Looking among 12 crystals of space group C2/c for a band gap of 0.9 eV within 0.1 eV. Band gap is calculated for one candidate at a time, with PBEsol in GPAW. The table gives the formation energy of each candidate, taken from earlier calculations.

```
candidate  formation energy (eV/atom)
LiAgPtH2                      -0.2054
ScTaO4                        -3.2025
RbTiAgO3                      -1.9745
Na3ClF2                       -2.3471
SrTe2C2N2                     -0.1016
TiTaNbN3                      -1.4230
Mn5B2                         -0.3101
ScInSi2O7                     -2.7374
Li7TaAs4                      -0.6574
LuNbO4                        -3.2175
Co2Os                          0.0532
Co4B3                         -0.3255
```

The choice is guided by earlier results for crystals of space group C2/c: where the formation energy is higher, the band gap is mostly smaller.

1. Start with ScInSi2O7. Its band gap is 3.6 eV.
2. The result is too high, so Co4B3 follows, its formation energy higher at -0.3255 eV/atom. Result 0.0 eV.
3. The last two results, joined by a straight line, reach the target at a formation energy of approximately -0.9285 eV/atom. The next candidate is therefore Li7TaAs4 (-0.6574 eV/atom), giving 1.5 eV.

For the wanted crystal, the search rule and the results so far give a formation energy between -0.6574 eV/atom and -0.3255 eV/atom. All untried candidates lie outside this range, so the search ends without a match. Li7TaAs4 came closest, at 1.5 eV.